For CdGeP2 (I-42d), the strain along [100] under uniaxial stress is sought at which the band gap equals 1.19 eV within 0.01 eV. All runs use r2SCAN in VASP. Of all possible settings, only -1.5, -0.75, 0, +0.75 and +1.5 % are covered by calculations.

Starting at 0 % yields 1.24 eV. Since one run cannot show the direction, a second is made at −0.75 % after this high value. It returns 1.26 eV. A straight line through the last two runs reaches the target at about +1.88 %. The nearest available setting is +1.5 %, which gives 1.19 eV. Here the result is close enough to 1.19 eV to fall within the tolerance, which ends the search.

The table below gives every run in the sequence in which it was performed.

```
strain (%)  band gap (eV)
0                    1.24
−0.75                1.26
1.5                  1.19
```